Finding a crystal with the required electron affinity among films that contain sulfur

Find which of 14 films that contain sulfur has an electron affinity within 0.07 eV of 4.48 eV. Each candidate is calculated in turn, using PW91 in GPAW 26.7.0. Before these calculations, the structures were relaxed with PBE.

From earlier calculations, the band gaps of the candidates are as follows.

\begin{tabular}{lrrr}
\hline
candidate & crystal structure & film & band gap (eV) \\
\hline
MgZn3Se2S2(11-20) & P3m1 & 4.0 Å & 3.06 \\
GaInS3(11-20) & R3c & 9.7 Å & 0.92 \\
ZnCdSeS(11-20) & P3m1 & 6.2 Å & 2.04 \\
MgCdS2(11-20) & P3m1 & 8.2 Å & 2.43 \\
Zn3SO2(110) & Cmc2\_1 & 5.2 Å & 1.99 \\
AgGaS2(110) & I-42d & 6.1 Å & 1.92 \\
ZnCd2SeS2(010) & Imm2 & 8.3 Å & 1.49 \\
MgHgS2(11-20) & R3m & 8.3 Å & 1.72 \\
Mg2TeS(010) & Cm & 10.8 Å & 2.25 \\
WSBr(001) & F-43m & 15.1 Å & 0.62 \\
CdS(110) & zinc blende & 16.8 Å & 1.36 \\
CdZnS2(10-10) & P6\_3mc & 3.5 Å & 2.13 \\
Co2SbAsS2(001) & P2\_1 & 11.5 Å & 0.24 \\
Ga2S3(11-20) & R-3c & 12.4 Å & 1.21 \\
\hline
\end{tabular}

Earlier results suggest that, for films that contain sulfur, a larger band gap usually comes with a smaller electron affinity, so we choose accordingly.

1. Candidate 1 is GaInS3(11-20), with an electron affinity of 5.41 eV.
2. The value is too high. Moving to a larger band gap, ZnCdSeS(11-20) (2.04 eV) gives 4.01 eV.
3. From the last two results, a straight line places the target at about 1.66 eV in band gap. We take MgHgS2(11-20) (1.72 eV) and obtain 4.46 eV.

This is the crystal we were looking for, so the search ends here.